**Target mean nearest-neighbour distance: a search through crystals of space group Cm that contain selenium**

The question was which of 9 crystals of space group Cm that contain selenium came to a mean nearest-neighbour distance of 2.63 Å, within 0.02 Å. Candidates were calculated one after the other with PBE+D3(BJ) in VASP 6.6.1. Listed below is the mean atomic mass of each candidate, known in advance.

```
candidate	mean atomic mass (u)
AlInTeSe2	85.5
Hf4Te3Se5	124.3
HfSnSeS3	78.7
Sb6Te8Se	122.0
Mo3Se5S	79.4
HfSnTeSe3	110.3
Sb2Te2Se	115.5
ScSbTe2Se	100.2
BiSb5Te6Se3	121.4
```

The next candidate was chosen using earlier results for crystals of space group Cm that contain selenium, in which a higher mean atomic mass mostly came with a larger mean nearest-neighbour distance. Run 1 was on HfSnSeS3. The mean nearest-neighbour distance came to 2.57 Å. The last result was below the target. Next was Mo3Se5S, chosen for its higher mean atomic mass of 79.4 u, and it gave 2.47 Å. The result for Mo3Se5S moved away from the target, against the rule of thumb, so the mean atomic mass was not all that counted. The search went on. To bring the value up toward the target, a higher mean atomic mass was tried: AlInTeSe2, at 85.5 u, which gave 2.62 Å. The value fell within the tolerance, so the search ended with this crystal.